### Setting biaxial strain in the (001) plane so that WMoO6 (P4/nmm) has the wanted volume per atom

Which biaxial strain in the (001) plane gives WMoO6 (P4/nmm) a volume per atom of 14.09 Å³, within 0.05 Å³? Each run is a PBEsol calculation in VASP. Calculations can be done at -3, -1.5, 0, +1.5 and +3 % only.

First run at 0 %: 13.95 Å³. So far the result is too low. Because stretching a crystal usually gives it more volume, the search moves to +1.5 %. The result there is 14.19 Å³. The target of 14.09 Å³ falls between the results of two adjacent settings, 0 % and +1.5 %. Both miss the tolerance, so the search stops without a match. The best available is +1.5 % at 14.19 Å³. A linear estimate places the target at about +0.9 %.